### Finding the biaxial strain in the (010) plane that gives Mo5B6 (Cmmm) a target volume per atom

Calculations with PET-OMat-S, done in UPET 0.3.1, are used to find the biaxial strain in the (010) plane at which the volume per atom of Mo5B6 (Cmmm) comes to 9.95 Å³, within a tolerance of 0.02 Å³. For reference, the available settings are 0, +1, +2 and +3 %, and no others.

The search starts at +1 %, with a result of 10.05 Å³. So far the result is too high, and stretching a crystal usually gives it more volume. The search therefore continues with 0 %, and the value becomes 9.94 Å³. With this, the target of 9.95 Å³ is reached within the tolerance, and no further runs are needed.